This section identifies which of 9 crystals of space group R-3m reaches a longitudinal speed of sound of 8.595 km/s to within 0.070 km/s. Each candidate is calculated in turn with MACE-MPA-0 in MACE 0.3.16.

For each candidate, the mean nearest-neighbour distance from earlier calculations is given below.

\begin{tabular}{lr}
\hline
candidate & mean nearest-neighbour distance (Å) \\
\hline
NbAlN2 & 2.0861 \\
Li6ZnCd & 2.7980 \\
Al4NiRhMo2 & 2.5808 \\
HfGeO4 & 2.0902 \\
Hf2FePt3 & 2.6943 \\
Ti2FePt3 & 2.6330 \\
SrGe2PbO6 & 2.0983 \\
Zr2FePt3 & 2.7194 \\
Co3Rh & 2.4997 \\
\hline
\end{tabular}

The choice of candidates follows a trend from earlier results for crystals of space group R-3m: a larger mean nearest-neighbour distance mostly comes with a lower longitudinal speed of sound.

We start with HfGeO4, which gives 6.138 km/s.

This is below the target, so a crystal with a smaller mean nearest-neighbour distance is next: NbAlN2, with 2.0861 Å. It gives 8.616 km/s.

After two runs, the target is met by NbAlN2, with 8.616 km/s.